**ReMoS4 (single layer): finding the biaxial strain in its plane that gives the wanted density of states near the Fermi level**

To find the biaxial strain in its plane at which the density of states near the Fermi level of ReMoS4 (single layer) comes to 0.491 states/eV per atom, give or take 0.006 states/eV per atom, I did a series of WC runs in FLEUR. Structure relaxation was done earlier with LDA, and I kept those structures here. I have 0, +1, +2 and +3 % to choose from when setting up runs, and nothing in between.

I began with 0 % and got 0.478 states/eV per atom.

The next run uses +2 % and gives 0.542 states/eV per atom. I chose it because the first run, made at the extreme setting, gave a result that was too low, so only settings on one side were left.

The results at 0 % and +2 % fall on either side of the target. A run at +1 % gives 0.506 states/eV per atom.

The search ends without a match. The target of 0.491 states/eV per atom lies between the results for 0 % and +1 %, which are neighbouring settings, but neither is within the tolerance. The closest is 0 %, with 0.478 states/eV per atom. A straight line between the two results reaches the target at about +0.5 %.